Our goal is a mean nearest-neighbour distance of 2.1089 Å for SrHgO2 (R-3m), within 0.0005 Å, and the setting we can change is the biaxial strain in the (0001) plane. We find it by running r2SCAN calculations in GPAW. It helps to know from the start that runs are possible only at -1.5, -0.75, 0, +0.75 and +1.5 % and at no setting in between.

As a starting point we choose +0.75 %, and the calculation gives 2.1138 Å.

The value so far is too high. We know that stretching a crystal usually moves its atoms apart, so the next setting should lie on the side this points to. We try 0 %, which gives 2.1114 Å.

A linear estimate from the last two runs puts the target at about -0.78 %. The nearest setting we can use is -0.75 %, which gives 2.1090 Å.

That result lies within the tolerance, and we can stop here. The search took three runs.